At what biaxial strain in the (001) plane does the density of Ba2HfTiO6 (P4/mmm) reach 7.275 g/cm³, to within 0.020 g/cm³? We answer this with calculations using PET-OMAD-S in UPET. In this exercise the calculations can be carried out only at the settings -1.5, -0.75, 0, +0.75 and +1.5 %, so the answer must be chosen from among these values.

Starting at 0 %, we find 7.360 g/cm³.

At this stage the value is too high. It is known that stretching a crystal usually lowers its density, and so the setting +0.75 % should bring the value closer to the target. The run gives 7.281 g/cm³.

The result lies within the tolerance, and the search for 7.275 g/cm³ is complete after two runs.